Calculations with HSE06 in VASP 6.6.1, carried out for one candidate at a time, are used to find which of 11 crystals that contain aluminium has a minimum direct gap of 3.181 eV within 0.100 eV. All structures had been relaxed with rev-vdW-DF2 prior to the calculations reported here. The candidates and their previously known mean atomic mass are as follows.

<table>
<tr><th>candidate</th><th>mean atomic mass (u)</th></tr>
<tr><td>AlN (P6_3/mmc)</td><td>20.49</td></tr>
<tr><td>AlGaB2N4 (Pmm2)</td><td>21.79</td></tr>
<tr><td>Al3B5P8 (Pmm2)</td><td>23.92</td></tr>
<tr><td>Al3B5N8 (Pm)</td><td>15.44</td></tr>
<tr><td>Al2TlPC (P4mm)</td><td>60.27</td></tr>
<tr><td>AlIn2B3N6 (P-6)</td><td>31.09</td></tr>
<tr><td>AlBN2 (C2/m)</td><td>16.45</td></tr>
<tr><td>AlBN2 (Pmma)</td><td>16.45</td></tr>
<tr><td>AlB2N3 (P6_3/mcm)</td><td>15.10</td></tr>
<tr><td>AlBN2 (Cmm2)</td><td>16.45</td></tr>
<tr><td>Al3InB2N6 (P3m1)</td><td>25.12</td></tr>
</table>

The choice of candidates rests on a trend seen in earlier results for crystals that contain aluminium, where a higher mean atomic mass mostly comes with a smaller minimum direct gap.

The search begins with Al2TlPC, whose minimum direct gap comes out as 1.395 eV.

This is too low, so a crystal with a lower mean atomic mass is taken next: AlIn2B3N6, whose mean atomic mass is 31.09 u. It gives 3.182 eV.

This crystal is therefore the one sought, and the search ends.